To establish the biaxial strain in the (0001) plane that gives SrAl2Si2 (P-3m1) an in-plane stress of -2.37 GPa, within 0.40 GPa, a series of PET-MAD-S 1.6 calculations is run in UPET. Calculations are available only at -3, -1.5, +1.5 and +3 %.

Starting at +1.5 %, the calculation gives 1.88 GPa.

Because more stretching needs more tensile stress, a value that is too high points to -1.5 % as the next setting. This run gives -2.19 GPa.

This is within the tolerance of the target, and the search ends here.